Reaching a wanted minimum direct gap in ZrS2 (CdI2 type): a scan of the pressure

Using r2SCAN+rVV10 in the unnamed plane-wave code, we search for the pressure that gives ZrS2 (CdI2 type) a minimum direct gap of 1.35 eV, within 0.03 eV. The choice is limited to -1, 0, 0.3, 1.5, 3, 5 and 10 GPa, because runs were possible only at these settings.

The search begins at 0 GPa, and the result there is 1.81 eV. The value is too high. Since a single run does not show the direction, a second run follows at 3 GPa, giving 1.58 eV. The last two runs give a linear estimate of about 6.00 GPa. The nearest setting to this is 5 GPa, where the result is 1.48 eV. A straight line through the last two runs reaches the target at about 7.60 GPa. The nearest available setting is 10 GPa, which gives 1.33 eV. The difference from the target is within the tolerance, and the search was complete after four runs.